# Determination of the pressure that yields a prescribed density in Al2In4As3N3 (P3m1)

A sequence of runs with PET-MAD-S 1.6 in UPET 0.3.1 is carried out to identify the pressure at which the density of Al2In4As3N3 (P3m1) equals 5.681 g/cm³ within 0.020 g/cm³. The settings considered here are restricted to 0, 1.5, 3 and 6 GPa.

A first calculation at 0 GPa gives 5.507 g/cm³.
It is known that pressure raises the density. With the current value too low, the calculation was therefore repeated at 1.5 GPa, which yielded 5.599 g/cm³.
A straight line through the last two runs reaches the target at about 2.8 GPa. The nearest available setting, 3 GPa, gives 5.687 g/cm³.
The target is thus reached within the tolerance, and the search was completed after three runs.

In the table below, the runs are reproduced in the order in which they were made.

```
pressure (GPa),density (g/cm³)
0,5.507
1.5,5.599
3,5.687
```